# Progress on adjusting thickness of a film with (001) faces to bring the mean nearest-neighbour distance of Ta3N5 (Cmcm) to a target value

The question for Ta3N5 (Cmcm) is at which thickness of a film with (001) faces its mean nearest-neighbour distance reaches 1.942 Å, within 0.002 Å. We answer it with PBE calculations in VASP. The available settings are 5.2, 10.3, 15.5 and 20.7 Å, and any answer must come from this list.

A first run at 20.7 Å yields 1.985 Å.

The first run already used the setting at the end of the range, and its value came out too high. Only settings on one side remain, so the next run used 10.3 Å, which gave 1.960 Å.

The last step went the right way but not far enough, so the next run is at 5.2 Å, further on. It gives 1.942 Å.

The value is within the tolerance, and we stopped the search at this point, after three runs in total.

For reference, all of these runs are collected in the following table in the order they were carried out.

```
thickness (Å),mean nearest-neighbour distance (Å)
20.7,1.985
10.3,1.960
5.2,1.942
```